## Density of GeC (P6_3mc) as a function of biaxial strain in the (0001) plane

This experiment determines, with r2SCAN in VASP 6.6.1, the biaxial strain in the (0001) plane at which GeC (P6_3mc) has a density within 0.020 g/cm³ of 5.997 g/cm³. The protocol allows calculations at -2, -1, 0, +1 and +2 % and at no intermediate or further settings.

Run 1, at 0 %, gives 5.889 g/cm³.

At this stage the result is too low, and stretching a crystal usually lowers its density. Setting -1 % is therefore run next. It gives 5.998 g/cm³. The value is within the tolerance, which ends the search after two runs.